The aim is an ionisation energy of 4.910 eV (tolerance 0.007 eV) for CdTe (wurtzite), to be reached by varying the thickness of a film with (10-10) faces. Calculations use PBE in CP2K. The accessible settings are restricted to 4, 8.1, 12.1 and 16.2 Å.

The first run, at 8.1 Å, gives 4.958 eV. With the result above the target and only one point available, a run at 12.1 Å tests the direction. It returns 4.911 eV. The result is close enough to the target of 4.910 eV, so no further runs are needed.